The question is at which pressure the maximum zone-centre phonon frequency without LO shift of NbAu2 (P6/mmm) reaches 180.4 cm⁻¹, within 1.0 cm⁻¹. Calculations with optB86b-vdW in VASP 6.6.1 answer it. Runs are available only at 0, 4, 8 and 12 GPa.

At 0 GPa, the first run gives 173.2 cm⁻¹. The opening run used the extreme setting at one end. Its result was too low. So the search moves inward to 8 GPa. This gives 187.9 cm⁻¹. A linear estimate from the last two runs puts the target near 3.9 GPa. The closest available setting is 4 GPa, which gives 180.9 cm⁻¹. With this, the target is reached. Three runs were needed in total.